# Selecting a crystal by elastic constant C44 from among crystals that contain oxygen

Among 10 crystals that contain oxygen, we look for one whose elastic constant C44 lies within 3.0 GPa of 57.6 GPa. The calculations use SIESTA at the PBE level, one candidate at a time.

For reference, the table below lists the volume per atom of every candidate, taken from earlier calculations.

```json
[
  {"candidate": "KNbSO2 (P4mm)", "volume per atom (Å³)": 18.87},
  {"candidate": "BaRuO3 (cubic perovskite)", "volume per atom (Å³)": 13.31},
  {"candidate": "HfZnO3 (R3c)", "volume per atom (Å³)": 11.88},
  {"candidate": "OsO3 (ReO3 type)", "volume per atom (Å³)": 13.37},
  {"candidate": "SrFeO3 (cubic perovskite)", "volume per atom (Å³)": 11.44},
  {"candidate": "SrTi2PbO6 (Fm-3m)", "volume per atom (Å³)": 12.41},
  {"candidate": "Mg3Cu2O5 (I4/mmm)", "volume per atom (Å³)": 9.72},
  {"candidate": "KSbO3 (R-3)", "volume per atom (Å³)": 16.49},
  {"candidate": "MoO3 (ReO3 type)", "volume per atom (Å³)": 14.02},
  {"candidate": "CaZnO2 (P-6m2)", "volume per atom (Å³)": 14.31}
]
```

Among crystals that contain oxygen, a larger volume per atom has mostly gone with a lower elastic constant C44 in earlier results. The search uses this to decide which candidate to try.

For the first candidate, SrFeO3, the result is 104.7 GPa. Too high. The next choice is CaZnO2, whose volume per atom of 14.31 Å³ is larger, and it yields 67.3 GPa. As the value exceeds the target, a crystal with a larger volume per atom is chosen next. This is KSbO3, at 16.49 Å³, and the result is 20.3 GPa. After three runs, the workflow stops without finding a suitable crystal. The rule that guided the search, taken together with the values obtained, places the required volume per atom between 14.31 Å³ and 16.49 Å³. No untried candidate lies within that interval. The nearest value came from CaZnO2, with 67.3 GPa.